I looked for a crystal among 12 crystals of space group P1 whose band gap is 6.47 eV, allowing 0.20 eV either way, using r2SCAN+D3(BJ)-ATM in the unnamed code on one candidate at a time. The mean atomic mass is already known for every candidate and is listed below.

| candidate | mean atomic mass (u) |
|---|---|
| Al2Ga4As3P3 | 54 |
| TaNbS5 | 62 |
| Cs4GeSnI7Cl5 | 99 |
| SiO2 | 20 |
| TaNbSe5 | 96 |
| Mg2Cd2HgTe2Se3 | 97 |
| SiGeO4 | 27 |
| Si3GeO8 | 24 |
| Zn3Hg3Se2S4 | 90 |
| SbI3Cl5F3 | 61 |
| ZrHf3O8 | 63 |
| GeO2 | 35 |

For crystals of space group P1, earlier results suggest that the band gap is mostly smaller when the mean atomic mass is higher. I pick the next candidate with this in mind.

I start with SbI3Cl5F3, which gives 1.91 eV.

The result is too low. Next is Si3GeO8, whose mean atomic mass is lower at 24 u, and it gives 5.78 eV.

Too low, so I move to a lower mean atomic mass and pick SiO2 (20 u). The result is 6.55 eV.

That matches the target of 6.47 eV, so the search ends here after three runs.